Let us ask at what pressure the density of PdPtSiGe (Pm) equals 11.4 g/cm³, allowing a tolerance of 0.1 g/cm³. The answer comes from calculations with PBEsol, made in the unnamed code. We are restricted to the settings 0, 2.5, 5 and 10 GPa, since these are the only ones for which calculations can be run.

The search starts at 0 GPa, where the calculation gives 10.9 g/cm³. It helps here to recall that pressure raises the density. The value obtained so far is too low, so the next run uses 5 GPa, on the side this indicates, and yields 11.2 g/cm³. Drawing a straight line through the last two results, we expect the target at about 8.3 GPa. The closest setting we can use is 10 GPa. It gives 11.4 g/cm³. The target of 11.4 g/cm³ is thus met within the tolerance, and the search ends.